**The mean nearest-neighbour distance of CsGeBr2Cl (Cm) as a function of thickness of a film with (010) faces, with a search for a target value**

At which thickness of a film with (010) faces does the mean nearest-neighbour distance of CsGeBr2Cl (Cm) reach 2.64 Å, within 0.01 Å? I answer this with r2SCAN calculations in GPAW 26.7.0. My calculations cover 4, 8, 12 and 16 Å and nothing else.

Starting at 16 Å, I get 2.70 Å. At the extreme setting used first, the computed value is too high. The remaining settings lie on a single side, and 12 Å is taken next. It gives 2.69 Å. I move further in the same direction to 8 Å, since the last step was not enough. This gives 2.67 Å. The last step went the right way but not far enough, so I go on to 4 Å. It gives 2.65 Å. That is close enough to the target of 2.64 Å, and the search ends here.